This search looks for the pressure that brings the mean nearest-neighbour distance of ScAg4 (I4/m) to 2.861 Å within 0.003 Å. All runs use PBEsol in SIESTA. Runs are possible at 0, 2, 4, 6 and 8 GPa only, so the answer has to be one of these settings.

With the setting at 0 GPa, the first result is 2.876 Å. The value so far is too high. Since pressure usually brings the atoms closer together, the next setting is 4 GPa, which gives 2.848 Å. Linear estimation from the last two runs gives about 2.1 GPa. At 2 GPa, the closest setting available, the result is 2.862 Å. That result lies close enough to 2.861 Å, so no further run is needed.